My goal was a maximum zone-centre vibration frequency of 277 cm⁻¹ for CoNiCu2 (Pmm2), within 1 cm⁻¹, by adjusting the share of Cu replaced by Pd. I did the calculations in LAMMPS at the EAM level. Any run I do has to be at one of 25, 50, 75 and 100 %, as no other settings are possible.

The first calculation was at 100 %. It came out at 260 cm⁻¹.

The value from my first run was too low, and that run had used the last setting available in that direction. That left one side only, so I tried 50 % and got 277 cm⁻¹.

That falls within the tolerance, so I did not need further runs. It took two runs in all.